The question here concerns Si2N2O (Cmc2_1): what biaxial strain in the (010) plane brings its minimum direct gap to 6.044 eV, give or take 0.030 eV? Calculations with HSE06@PBE, carried out in GPAW 26.7.0, provide the answer. The structures used here were not relaxed with the same method but had been relaxed beforehand with PBEsol. A run is possible at each of 0, +1.2, +2.4 and +3.6 %, and these are the only settings we can use.

We begin at +1.2 %, where the calculation yields 6.287 eV.

This is too high, and a single run does not tell us which way to move, so a second run is made at +3.6 %. It gives 5.814 eV.

From the last two points, a straight line hits the target at about +2.4 %. Running at +2.4 %, as close as the settings allow, yields 6.058 eV.

That is within the tolerance around the target of 6.044 eV, which brings the search to an end.